# Screening crystals of three elements by effective electron mass

Among 9 crystals of three elements, we look for a crystal whose effective electron mass equals 0.31 mₑ within 0.01 mₑ. Each candidate is calculated in turn with LDA in CP2K 2026.2. The following table gives the minimum direct gap of each candidate as obtained in earlier calculations.

```
candidate  structure  minimum direct gap (eV)
PbZrO3          P4mm                     2.44
Sc2AlN3        I-4m2                     2.29
NaAlO2      P6_3/mmc                     1.84
Al2GaN3         Immm                     2.73
NaSbO3           R-3                     2.78
B3AsP2            Cm                     1.37
MgCdSe2        P-4m2                     1.28
BiClO         P4/nmm                     2.68
YInN2           R-3m                     2.09
```

Among crystals of three elements, a larger minimum direct gap mostly goes with a larger effective electron mass in earlier results. We use this trend to choose the next candidate. The search begins with MgCdSe2, which yields 0.12 mₑ. Being below the target, this points to a crystal with a larger minimum direct gap, and YInN2, at 2.09 eV, yields 0.20 mₑ. This is too low, so we turn to a crystal with a larger minimum direct gap: BiClO, with 2.68 eV, gives 0.36 mₑ. The last two results place the target at a minimum direct gap of about 2.50 eV on a straight line. Nearest among the remaining crystals is PbZrO3 (2.44 eV), which gave 0.31 mₑ. This crystal therefore matches the target of 0.31 mₑ, and the search stops after four runs.